### Volume per atom among crystals of space group I222

Out of 9 crystals of space group I222, we want the one with a volume per atom of 25.668 Å³, within 0.600 Å³. Calculations use PBEsol in the unnamed code and treat one candidate at a time. The mean atomic mass is already known for every candidate and is listed below.

| candidate | mean atomic mass (u) |
|---|---|
| KNaAlGaTe4 | 83.65 |
| ZrTi2NbGe4O16 | 34.43 |
| MgZnSi2O6 | 24.18 |
| InTlS2 | 95.83 |
| AlGaIn2Te4 | 104.59 |
| GaInTe2 | 109.94 |
| Al2GaInTe4 | 93.61 |
| BaAg2GeSe4 | 92.70 |
| ZnHg5Te6 | 152.83 |

Earlier results for crystals of space group I222 show that those with a higher mean atomic mass mostly have a larger volume per atom. We use this to decide which candidate to try next.

For AlGaIn2Te4, the first crystal we calculate, the volume per atom is 28.096 Å³. The value exceeds the target, so BaAg2GeSe4, with a lower mean atomic mass of 92.70 u, comes next and gives 25.858 Å³. So this is the crystal we were looking for.